Using HSE06+D3(BJ) in the unnamed code, I look for the biaxial strain in the (010) plane at which TaSbP4O10 (Pc) reaches a band gap of 2.677 eV, within 0.007 eV. The crystal structures were relaxed beforehand with PBE. The settings I can compute are limited to -1.5, -1, -0.5 and 0 %.

At 0 %, the result is 2.704 eV. My first run used the setting at one end of the range, and its result came out too high. That leaves only settings on one side, so I ran −0.5 % next, which gives 2.672 eV. The value is close enough to 2.677 eV, so I end the search after two runs.